# Screening films with (0001) faces by density of states near the Fermi level

Among 14 films with (0001) faces, I looked for one with a density of states near the Fermi level of 0.731 states/eV per atom, within 0.040 states/eV per atom. I calculated the density of states near the Fermi level with LDA in GPAW 26.7.0, one candidate at a time. Earlier calculations give the mean nearest-neighbour distance for all candidates. I list them below.

| candidate | crystal structure | film | mean nearest-neighbour distance (Å) |
|---|---|---|---|
| Mn3Ga(0001) | P6_3/mmc | 6.1 Å | 2.354 |
| Li(0001) | – | 10 Å, Li at the surface | 2.939 |
| In3Ni2(0001) | P-3m1 | 5.2 Å | 2.617 |
| TaSi2(0001) | P6_222 | 8.7 Å | 2.559 |
| Li2Mg(0001) | – | 15 Å, Mg at the surface | 3.009 |
| Cu3Sn(0001) | P6_3/mmc | 6.3 Å | 2.583 |
| NiCu(0001) | – | 8 Å, Cu at the surface | 2.419 |
| Hf(0001) | P6/mmm | 7.1 Å | 2.832 |
| NiPd(0001) | – | 8 Å, Pd at the surface | 2.410 |
| Ni(0001) | – | 8 Å, Ni at the surface | 2.408 |
| Li2Ag(0001) | – | 15 Å, Ag at the surface | 2.757 |
| LiAg(0001) | – | 10 Å, Ag at the surface | 2.625 |
| BaPb3(0001) | R-3m | 14.2 Å | 3.325 |
| Bi(0001) | R-3m | 7.7 Å | 3.039 |

I chose candidates using a trend from earlier results for films with (0001) faces. Within this group, a larger mean nearest-neighbour distance is mostly accompanied by a lower density of states near the Fermi level.

The search began with BaPb3(0001), which gave a density of states near the Fermi level of 0.445 states/eV per atom. The value lies below the target, so I went on to Bi(0001), whose mean nearest-neighbour distance is smaller (3.039 Å). It gave 0.133 states/eV per atom. Bi(0001) did not follow the rule of thumb: its result moved away from the target. So the mean nearest-neighbour distance is only part of the picture, and the search continued. To bring the value up, I turned to a crystal with a smaller mean nearest-neighbour distance. That was Li2Ag(0001), at 2.757 Å, which gave 0.382 states/eV per atom. From a linear estimate through the last two results, the target lies near a mean nearest-neighbour distance of 2.362 Å. The closest remaining candidate is Mn3Ga(0001), at 2.354 Å. It gave 1.347 states/eV per atom. A linear estimate from the last two results points to a mean nearest-neighbour distance of about 2.611 Å. Among those left, In3Ni2(0001) with 2.617 Å comes closest, and its result was 0.568 states/eV per atom. Following a straight line through the last two results leads to a mean nearest-neighbour distance of about 2.562 Å. I ran TaSi2(0001), the nearest remaining candidate at 2.559 Å, and obtained 0.724 states/eV per atom. Since this result is within the tolerance, I stopped here. This is the crystal the search was for.